We searched 10 crystals of space group P31m that contain nitrogen for a band gap of 0.540 eV (tolerance 0.080 eV), calculating one candidate after another with PBE in Quantum ESPRESSO 7.5. Before the calculations, the structures were relaxed using PBEsol.

Known values of the mean atomic mass for the candidates are as follows.

```
candidate     mean atomic mass (u)
TaWCN                        97.70
YSc3Ga3In2N9                 43.81
Al2GaIn3N6                   46.02
TaNbCN                       74.97
ScAl3In2N6                   36.63
Al6P5N                       27.56
AlGa2In3N6                   49.58
ScGa3In2N6                   47.32
TaVCN                        64.48
ScIn2B3N6                    32.59
```

Among earlier results for crystals of space group P31m that contain nitrogen, those with a higher mean atomic mass mostly have a smaller band gap, which guides the choice here. The first candidate is TaNbCN, with a band gap of 0.000 eV. That is too low, so next is a crystal with a lower mean atomic mass: TaVCN, at 64.48 u. It gives 0.000 eV. The result is below the target, so we moved to AlGa2In3N6, whose mean atomic mass is lower at 49.58 u. It gives 0.595 eV. This meets the target of 0.540 eV, so it is the crystal in question.